Which of 13 crystals that contain arsenic reaches a minimum optical phonon frequency of 59 cm⁻¹, within 2 cm⁻¹? To answer this, the minimum optical phonon frequency is calculated with PBE in VASP 6.6.1, one candidate after another.

The table below lists the candidates together with their mean atomic mass, which is already known.

| candidate | structure | mean atomic mass (u) |
|---|---|---|
| Cd2AsBr | P3m1 | 94.9 |
| Ga4SbAsP2 | P-42m | 67.2 |
| Al2Ga4As3P3 | P3m1 | 54.2 |
| In2AsP | R3m | 83.9 |
| MnAs2O6 | P-31m | 33.4 |
| Mg2HgAsP | P3m1 | 71.0 |
| GaIn4Sb3As2 | R3m | 104.4 |
| Cu2AsF | P-4m2 | 55.3 |
| Al2In2SbAs2P | C2 | 73.3 |
| Si3As4 | I-43d | 54.8 |
| Ga5As2P3 | R3m | 59.1 |
| AlInBiAs | Pmm2 | 106.4 |
| RbCd2AsS | I-4m2 | 83.5 |

The choice of candidates is guided by earlier results for crystals that contain arsenic, in which the minimum optical phonon frequency is mostly lower where the mean atomic mass is higher.

For the first candidate, AlInBiAs, the result is 39 cm⁻¹. Because the value is below the target, Cd2AsBr is tried next, since its mean atomic mass of 94.9 u is lower. It returns 31 cm⁻¹. The result for Cd2AsBr moved away from the target, contrary to the rule of thumb, which shows that the mean atomic mass is not all that counts. The search nevertheless continues. Because the value is below the target, Al2In2SbAs2P is tried next, since its mean atomic mass of 73.3 u is lower. It returns 60 cm⁻¹. With this result, the crystal in question is identified as the one that was sought, after three runs in total.